Which pressure brings the lattice parameter a of AlNiCu (Imma) to 4.6411 Å, give or take 0.0030 Å? The calculations below, done with rVV10 in the unnamed code, settle it. Settings other than 0, 1.5, 3, 4.5 and 6 GPa could not be run, so only those values are covered.

The first run, at 4.5 GPa, gives 4.6278 Å. The value so far is too low. Since pressure usually shortens the lattice parameters, the next setting to try is 3 GPa, which gave 4.6414 Å. At 3 GPa, with 4.6414 Å, the target of 4.6411 Å is met. In total it took two runs. To hit 4.6411 Å exactly, interpolation between runs suggests about 3.03 GPa.